### Target minimum direct gap of Zn3HgS4 (Cm): scan in thickness of a film with (010) faces

This section finds the thickness of a film with (010) faces giving Zn3HgS4 (Cm) a minimum direct gap of 1.87 eV, within 0.04 eV, using PBE calculations in Quantum ESPRESSO 7.5. The data set contains runs at 3.9, 5.9, 7.9 and 9.8 Å and at no other settings.

At 3.9 Å, the first calculation yields 2.47 eV. 5.9 Å is run second. The first run used an extreme setting and gave too high a value, which leaves only settings on one side. The value for 5.9 Å is 2.06 eV. The previous step was too small. Going further, to 7.9 Å, gives 1.90 eV. That lies within the tolerance, so no further runs are made.